**Crystals of space group I-4m2: screening by formation energy**

Target formation energy: -1.37 eV/atom, within 0.06 eV/atom. Candidates: 13 crystals of space group I-4m2. Calculated one by one, r2SCAN+rVV10, the unnamed code.

Each candidate already has a calculated volume per atom. The values are below.

| candidate | volume per atom (Å³) |
|---|---|
| Ga2In3P5 | 23.23 |
| GeSn2 | 30.50 |
| Si2Pb3C | 25.69 |
| Y5Sc3In4N12 | 13.15 |
| Si5C | 16.41 |
| GeSb2Te4 | 31.22 |
| AlGa2In2P5 | 22.23 |
| GeBi2Te2S2 | 29.41 |
| ThHfSi2O8 | 12.03 |
| Si2Ge | 20.78 |
| GeSb2Te2S2 | 27.72 |
| SrCu4PbO4 | 14.51 |
| GeSb2S4 | 22.74 |

Earlier results on crystals of space group I-4m2: volume per atom and formation energy mostly rise together. A larger volume per atom usually means a higher formation energy. This guides which candidate to try.

Started with Si2Ge. Got 0.01 eV/atom. Too high. Next comes ThHfSi2O8, whose volume per atom is smaller at 12.03 Å³. Its result is -3.52 eV/atom. Linear estimate for volume per atom: 17.36 Å³. Si5C is closest among those left, with 16.41 Å³. Value 0.23 eV/atom. From the last two results, a straight line points to a volume per atom of about 14.54 Å³. Ran SrCu4PbO4 (14.51 Å³): -1.14 eV/atom. Linear estimate: volume per atom near 14.19 Å³. Nearest remaining candidate is Y5Sc3In4N12, at 13.15 Å³. Got -1.37 eV/atom. This is the one. We stop here.